This search targets a lattice parameter a of 6.4348 Å, within 0.0300 Å, among 14 crystals with the Heusler structure. Each candidate is calculated separately with rSCAN in VASP. The table lists each candidate with its known mean atomic mass.

```
candidate,mean atomic mass (u)
LiAl2Rh,40.95
MnPd2Sb,97.38
LiIn2Rh,84.87
LiAl2Pd,41.83
Al2NiAg,55.13
LiInAg2,84.38
CoAu2Sn,142.90
LiGa2Rh,62.32
MnCo2Sn,72.88
MgScAu2,115.80
Ta2WMo,160.42
Ni2PdSn,85.63
Al2NiRh,53.89
LiIn2Ir,107.20
```

Among crystals with the Heusler structure, previous calculations indicate that those with a higher mean atomic mass tend to have a larger lattice parameter a. The search uses this trend.

1. Starting with MnCo2Sn, we obtain a lattice parameter a of 5.9423 Å.
2. The value is too low. Next comes CoAu2Sn, with a higher mean atomic mass of 142.90 u, giving 6.5541 Å.
3. Linear estimation gives a mean atomic mass of about 129.25 u for the target. Among the candidates left, MgScAu2 lies nearest at 115.80 u, and its result is 6.6511 Å.
4. The result for MgScAu2 moved away from the target, against the rule of thumb, so mean atomic mass does not account for everything. Since the value lies above the target, we choose Ni2PdSn, a crystal with a lower mean atomic mass (85.63 u). It returns 6.0324 Å.
5. Drawing a straight line through the last two results suggests a mean atomic mass near 105.25 u. The nearest remaining candidate is LiIn2Ir (107.20 u), giving 6.4844 Å.
6. The last two results, joined by a straight line, point to a mean atomic mass of roughly 104.83 u. MnPd2Sb, with 97.38 u, is nearest among those left and returns 6.4353 Å.

The search concludes with this crystal, which matches the target.